Choice of biaxial strain in its plane for a target maximum zone-centre phonon frequency without LO shift of GaSe (single layer)

The aim is to find the biaxial strain in its plane at which the maximum zone-centre phonon frequency without LO shift of GaSe (single layer) reaches 296.16 cm⁻¹, within 0.70 cm⁻¹. Calculations with PBEsol in Quantum ESPRESSO are used. Calculations are available only at -1.2, 0, +1.2 and +2.4 %.

The first run, at 0 %, gives 305.36 cm⁻¹. Too high, and the direction is not yet known. A probe at +1.2 % gives 300.81 cm⁻¹. Fitting a straight line to the last two runs puts the target near +2.4 %. At +2.4 %, the nearest available setting, the result is 296.28 cm⁻¹. With the target of 296.16 cm⁻¹ met within tolerance, no further run is needed. The search took three runs.